The minimum direct gap of crystals of space group P2_1/c and the choice of a suitable crystal

From 9 crystals of space group P2_1/c, a crystal is to be identified whose minimum direct gap is 2.2 eV, within 0.1 eV. The minimum direct gap is obtained one candidate at a time from rev-vdW-DF2 calculations in VASP 6.6.1. The mean atomic mass is known for every candidate and is given in the following table.

| candidate | mean atomic mass (u) |
|---|---|
| PdPtSe4 | 103 |
| Sb2O3 | 58 |
| Ge5O6 | 42 |
| Hg2MoO4 | 80 |
| PtI2 | 150 |
| AuBr3 | 109 |
| TeH3CCl3 | 31 |
| Sn5O6 | 63 |
| As2S3 | 49 |

Among crystals of space group P2_1/c, the minimum direct gap has in earlier results mostly fallen as the mean atomic mass rises, and the search is guided accordingly.

1. Starting with As2S3, the calculated minimum direct gap is 1.8 eV.
2. As the value falls short of the target, the next candidate should have a lower mean atomic mass. This is TeH3CCl3, at 31 u, which gives 2.9 eV.
3. The last two results suggest, by a linear estimate, a mean atomic mass of about 42 u. Ge5O6 is closest among those left, at 42 u. It yields 2.2 eV.

As this agrees with the target value of 2.2 eV within the tolerance, this crystal is the one sought.